# Finding the strain along [1-100] under uniaxial stress that gives Al5Ga2As5P2 (R3m) a chosen band gap

The question now is at which strain along [1-100] under uniaxial stress the band gap of Al5Ga2As5P2 (R3m) reaches 1.026 eV, to within 0.020 eV. I answer it with PBE calculations in Quantum ESPRESSO 7.5. My calculations are limited to the following settings: -4.5, -3, -1.5 and 0 %.

I begin at 0 %, which gives 1.129 eV. My first run used a setting at one end of the range, and the value came out too high. That leaves settings on one side only, so I try -1.5 % next, which gives 1.034 eV. This is close enough to the target of 1.026 eV, and the search ends after two runs.